To find out at which biaxial strain in the (001) plane the band gap of HfO2 (rutile) equals 4.045 eV within 0.010 eV, a series of PBE runs was made in VASP 6.6.1. Keep in mind that results exist only at -2, -1, 0, +1 and +2 %.

At +1 %, the first result is 3.831 eV. This is too low. A single run can't tell us which way to move, so the next run is at +2 %, giving 3.778 eV.

The last two points, joined by a straight line, hit the target at about −3.0 %. At −2 %, the nearest setting on offer, the result is 4.045 eV. That counts as a match for the target, and the search ends here after three runs.